This section looks for the pressure that brings the lattice parameter a of Mo (bcc) to 3.1106 Å within 0.0010 Å. Each run is a PET-OMAD-S calculation in UPET. Calculations are limited to this set: 0, 2.5, 5 and 7.5 GPa.

At 2.5 GPa, our first calculation gives 3.1201 Å. The result so far is too high. Since pressure usually shortens the lattice parameters, the next run uses 7.5 GPa, which gives 3.1014 Å. Drawing a straight line through the last two results, the target lies near 5.0 GPa. The nearest available setting, 5 GPa, gives 3.1106 Å. This value is close enough to the target, and we stop after three runs.

All runs from this page are collected below, in the order in which they were done.

```
pressure (GPa)   a (Å)
2.5             3.1201
7.5             3.1014
5               3.1106
```